Here we look for a crystal with a shear modulus of 41.0 GPa, within 3.0 GPa, among 9 crystals of three elements. One candidate at a time is calculated with SevenNet-l3i5 using SevenNet 0.13.0. Since the mean nearest-neighbour distance of each candidate was calculated earlier, we can list it right away:

```
candidate	structure	mean nearest-neighbour distance (Å)
FeNiPt	P3m1	2.49
Ta2AsP	Imm2	2.57
Ga5AsP4	R3m	2.39
AlIn3N4	Pm-3m	2.30
MgCo4Ge	P-6m2	2.39
GaW4Se8	F-43m	2.48
ZrHfN2	P-6m2	2.28
Ag2Au6Sn	Imm2	2.94
Cu5AuSn6	P-3m1	2.64
```

Here a trend helps: among crystals of three elements, a larger mean nearest-neighbour distance mostly goes with a lower shear modulus, according to earlier results. This guides which candidate to try next.

We begin with Ta2AsP. Its calculated shear modulus is 88.1 GPa.

That is too high, so next is a crystal with a larger mean nearest-neighbour distance: Ag2Au6Sn, at 2.94 Å. It gives 5.6 GPa.

This is too low, so a crystal with a smaller mean nearest-neighbour distance is taken next: Cu5AuSn6, with 2.64 Å. It gives 18.4 GPa.

After three runs, it is time to take stock. The rule behind the search, together with the results we have, places the wanted mean nearest-neighbour distance between 2.57 Å and 2.64 Å. No candidate that is still untried lies in that range. Of everything computed, Cu5AuSn6 came nearest, at 18.4 GPa.